The strain along [11-20] under uniaxial stress is sought at which the band gap of AlGa2In2N5 (R3m) comes to 0.500 eV (tolerance 0.020 eV). Method: LDA in SIESTA. Only the settings 0, +1, +2 and +3 % are available for runs.

The first run, at 0 %, gives 0.824 eV.

With the extreme setting the value is too high, which leaves settings on one side only. +1 % comes next and gives 0.734 eV.

A straight line through the last two runs reaches the target near +3.6 %. The nearest available setting, +3 %, gives 0.499 eV.

The result is close enough to 0.500 eV, so the search is complete after three runs.